**Finding the pressure at which Sr2VFeO6 (P4/mmm) reaches a set maximum atomic spin moment**

Target for Sr2VFeO6 (P4/mmm): a maximum atomic spin moment of 2.563 μB, within 0.020 μB. I vary the pressure and calculate each setting with PBEsol in VASP. My calculations are restricted to 0, 4, 8 and 16 GPa, so the answer has to come from those runs.

I start at 16 GPa, which gives 2.325 μB. The first run already sat at an end of the available settings and gave a value that is too low. Only one direction is left to try. I took 4 GPa, which gives 2.566 μB. That is within the tolerance, so I stop here after two runs.